For PbI2 (P6_3mc) we ask which number of layers gives an electron affinity of 3.383 eV within 0.008 eV. The answer comes from a series of RPBE+D3 calculations carried out in GPAW. Before these calculations, the structures had been relaxed with PBE+D3(BJ), which is not the method used for the values here. Our choice is restricted to 1, 2, 3 and 4 layers, because these are the only settings at which a run can be done.

At 1 layer, the starting point, the result is 3.251 eV. With the first run at one end of the range giving too low a value, the search can only continue toward the other end. The next step is 3 layers, which yields 3.377 eV. This matches the target of 3.383 eV within the tolerance, so the search stops after two runs.